### Locating the biaxial strain in the (11-20) plane at which BaTiO3 (R3m) attains a given refractive index

The aim here is to find the biaxial strain in the (11-20) plane for which BaTiO3 (R3m) has a refractive index of 2.343, within 0.005, using r2SCAN calculations in the unnamed plane-wave code. Runs are limited to -1.6, -0.8, 0, +0.8 and +1.6 %, and no intermediate settings are available.

We begin at 0 %, which gives 2.290. As the result is too low and the direction of change is not yet known, a second calculation follows at -0.8 %. It yields 2.315. Drawing a straight line through the two most recent points gives about -1.70 % for the target. The closest setting we can use is -1.6 %, and it yields 2.340. The result is within the tolerance of the target value, so no further runs are needed.